Calculations with PBEsol in VASP 6.6.1 are used to find at which biaxial strain in the (0001) plane the in-plane stress of GaCuO2 (R3m) equals -4.611 GPa, within 0.600 GPa. Calculations are available only at -3, -1.5, +1.5 and +3 %.

At -1.5 %, the first calculation gives -2.911 GPa.

So far the value is too high. It is known that more stretching needs more tensile stress, and this points to -3 % as the next setting. The calculation there gives -4.707 GPa.

That is close enough to the target of -4.611 GPa, and the search stops here.